Crystals of space group R3m with a chosen maximum zone-centre phonon frequency without LO shift

We search 11 crystals of space group R3m for a maximum zone-centre phonon frequency without LO shift of 598 cm⁻¹, within 20 cm⁻¹. The calculations use PET-OMat-S in UPET. One candidate is done at a time. We start from known values. Earlier calculations give the following volume per atom for the candidates:

```
candidate    volume per atom (Å³)
Nb2W2Mo3                   17.061
Ni3Ag4Ir                   14.693
Cu3Ag2BrCl4                22.845
ScAl2In2N5                 13.558
LiCoSeO                    12.615
LuScO3                     13.240
Zn2TeSe                    26.595
AlGa4As2P3                 21.963
InB6Sb7                    20.566
Cd2Pb3Se2S3                25.570
AlGa3InP5                  21.931
```

The choice rests on earlier results for crystals of space group R3m. In these, the maximum zone-centre phonon frequency without LO shift mostly falls as the volume per atom rises.

The first candidate is AlGa4As2P3. Its maximum zone-centre phonon frequency without LO shift comes out at 409 cm⁻¹. Too low. Next comes a crystal with a smaller volume per atom, Nb2W2Mo3 (17.061 Å³). Result: 213 cm⁻¹. The result for Nb2W2Mo3 moved away from the target. This goes against the rule of thumb. So the volume per atom is not all that counts. The search goes on. Since the result is too low, the next candidate has a smaller volume per atom. This is LuScO3, with 13.240 Å³. Its result: 607 cm⁻¹. The tolerance is met, so this is the crystal we wanted.